At what biaxial strain in the plane normal to [001] does the shortest interatomic distance of GaSb (zinc blende) come to 2.658 Å, within 0.004 Å? I answered this with r2SCAN calculations in the unnamed code. For this part of the report, the only settings that could be modelled were -3.1, 0, +2.49 and +4.88 %.

I started at +2.49 %, which gives 2.681 Å. It is known that stretching a crystal usually moves its atoms apart. As the result up to this point was too high, this pointed towards −3.1 %, which gave 2.625 Å. The last two runs, joined by a straight line, point to about +0.2 %. At 0 %, the closest setting to that, the value is 2.655 Å. Since this is within the tolerance, the search stopped at this point, having taken three runs.

The runs are set out below in the order they were done.

```json
[
  {"strain (%)": 2.49, "shortest distance (Å)": 2.681},
  {"strain (%)": -3.1, "shortest distance (Å)": 2.625},
  {"strain (%)": 0, "shortest distance (Å)": 2.655}
]
```